# Target minimum direct gap of Ga2SeS (P-6m2): scan over biaxial strain in the (0001) plane

The aim was to find the biaxial strain in the (0001) plane at which the minimum direct gap of Ga2SeS (P-6m2) reached 2.6 eV, within 0.1 eV. This was answered with GLLB-SC calculations in GPAW. Relaxation of the structures had been done with r2SCAN+rVV10, ahead of the calculations listed here. Runs were possible only at the following settings: -3.6, -2.4, -1.2 and 0 %.

The first run, at 0 %, gave 2.1 eV. With the first run already at the end of the available settings and its result too low, only one side was left to search. The run at -2.4 % followed and gave 3.0 eV. A straight line through the last two runs reached the target at about -1.3 %. The nearest setting available, -1.2 %, gave 2.6 eV. This was close enough to 2.6 eV, and the search was closed after three runs.

Each run described above appears below, in the order in which it was made.

| strain (%) | minimum direct gap (eV) |
|---|---|
| 0 | 2.1 |
| -2.4 | 3.0 |
| -1.2 | 2.6 |